**Finding a target band gap among crystals that contain carbon**

The question is which of 8 crystals that contain carbon comes within 0.30 eV of a band gap of 9.31 eV. Calculations with G0W0@PBE in VASP check one candidate at a time. These calculations use structures relaxed earlier with LDA. The following list shows the mean atomic mass, known for all candidates.

```json
[
  {"candidate": "Ga2CS", "structure": "R3m", "mean atomic mass (u)": 45.9},
  {"candidate": "SiC", "structure": "wurtzite", "mean atomic mass (u)": 20.0},
  {"candidate": "CO2", "structure": "P4_12_12", "mean atomic mass (u)": 14.7},
  {"candidate": "TiSi3C4", "structure": "P3m1", "mean atomic mass (u)": 22.5},
  {"candidate": "Si3SnC4", "structure": "P-43m", "mean atomic mass (u)": 31.4},
  {"candidate": "SnC", "structure": "wurtzite", "mean atomic mass (u)": 65.4},
  {"candidate": "Sc2CS", "structure": "R3m", "mean atomic mass (u)": 33.5},
  {"candidate": "SiSn3C4", "structure": "P-43m", "mean atomic mass (u)": 54.0}
]
```

Earlier results on crystals that contain carbon guide the selection. Where the mean atomic mass is higher, the band gap is mostly smaller.

The first calculation treats SnC and yields 1.68 eV. That is too low, so the next candidate has a lower mean atomic mass: Si3SnC4, at 31.4 u. It gives 2.42 eV. The result stays under the target. The next candidate, CO2 (P4_12_12), has a lower mean atomic mass (14.7 u) and gives 9.78 eV. The last two results, joined by a straight line, call for a mean atomic mass near 15.8 u. Among the candidates left, SiC at 20.0 u comes nearest and gives 3.11 eV. After four runs, no candidate remains in the expected range. Judging by the results and the rule behind the search, the wanted crystal should have a mean atomic mass between 14.7 u and 20.0 u. No untried crystal lies there. The closest result comes from CO2 (P4_12_12), with 9.78 eV.